Calculations with PBE, performed in VASP 6.6.1 for one candidate at a time, are used to find which of 16 crystals of space group P4/mmm has a Debye temperature of 532 K to within 10 K. Values of the mean nearest-neighbour distance from earlier calculations are listed below for all candidates.

| candidate | mean nearest-neighbour distance (Å) |
|---|---|
| Fe3Pd2Pt | 2.687 |
| GaH2F | 1.787 |
| HfSiCN | 2.159 |
| Ba2ZrHfO6 | 2.278 |
| Sr2TiPbO6 | 2.164 |
| Hf2CN | 2.295 |
| Sc2PBr3 | 2.671 |
| Sr2ZrPbO6 | 2.269 |
| FeNi | 2.510 |
| Sr2HfPbO6 | 2.254 |
| ZnNi | 2.526 |
| AlMo3 | 2.729 |
| Sc2PN | 2.477 |
| CaTiTeO2 | 2.344 |
| LiNiH2 | 1.839 |
| KLaZr2O6 | 2.239 |

For crystals of space group P4/mmm, earlier results indicate that the Debye temperature is mostly lower where the mean nearest-neighbour distance is larger. This trend is used to choose the next candidate. The first calculation, for Fe3Pd2Pt, gives 371 K. This is too low, so a crystal with a smaller mean nearest-neighbour distance is taken next. The choice is KLaZr2O6, with a mean nearest-neighbour distance of 2.239 Å, and it gives 541 K. It is thus the crystal that was sought, and the search ends here.